Step by step: reaching a chosen band gap in Bi2Te2Se (single layer) by changing the biaxial strain in its plane

We want to find the biaxial strain in its plane at which Bi2Te2Se (single layer) has a band gap of 1.162 eV, allowing 0.007 eV either way. Each run is a calculation with r2SCAN in VASP. Runs are available at -0.75, 0, +0.75 and +1.5 % and at no other settings.

To begin, we try 0 %. The result is 1.149 eV.

This falls short of the target. To find out which way to move, we make a second run at +1.5 %, which gives 0.984 eV.

That was the wrong direction. Turning around, we try −0.75 % and get 1.186 eV.

No setting reaches the target within the tolerance. The target of 1.162 eV lies between the results for the neighbouring settings −0.75 % and 0 %, but neither result is close enough. The closest is 0 %, with 1.149 eV. A straight line between the two results reaches the target at about −0.26 %.